Which of 15 crystals of three elements has a band gap of 2.98 eV, within 0.10 eV? I calculate the band gap candidate by candidate with LDA in GPAW 26.7.0. The crystal structures were relaxed beforehand with PBEsol.

The table lists the known mean atomic mass of each candidate.

| candidate | structure | mean atomic mass (u) |
|---|---|---|
| Li2CN2 | I4/mmm | 10.8 |
| Ge2SiN4 | P2_1/m | 32.8 |
| TiMoSi2 | P2_1/m | 50.0 |
| Al2GaN3 | Cm | 27.6 |
| ZrHfN2 | P2/m | 74.4 |
| MgZn2S3 | I-4m2 | 41.9 |
| AlWN2 | R-3m | 59.7 |
| ZnCu6Ge | P-6m2 | 64.9 |
| AlGa2P3 | Imm2 | 43.2 |
| HfSnS3 | Pnma | 78.7 |
| Ga3InN4 | P-43m | 47.5 |
| YAlO3 | R-3 | 32.8 |
| Al2SbAs | P3m1 | 62.7 |
| ZrNi6Si6 | P6/mmm | 47.1 |
| CuSnBi2 | Pm | 150.1 |

I guide the choice by a trend seen in earlier results for crystals of three elements: those with a higher mean atomic mass mostly have a smaller band gap.

For the first candidate, AlGa2P3, the result is 1.48 eV. The last value is too low. I continue with Al2GaN3, whose mean atomic mass of 27.6 u is lower, and get 3.38 eV. With the result above the target, I go to a higher mean atomic mass and calculate Ge2SiN4 (32.8 u). It gives 2.91 eV. The result is close enough to 2.98 eV, so this crystal is my answer.